This section describes how I searched for the strain along [001] under uniaxial stress at which the density of BiClO (P4/nmm) equals 7.78 g/cm³ within 0.01 g/cm³, with calculations at the PBE+D3(BJ) level in VASP 6.6.1. Only -2, -1, 0, +1 and +2 % can be used as settings.

I started at 0 %, which gives 7.73 g/cm³.

The value so far is too low. Since stretching a crystal usually lowers its density, I moved to −1 %, which gave 7.78 g/cm³.

This is within the tolerance of the target, so I stopped the search here.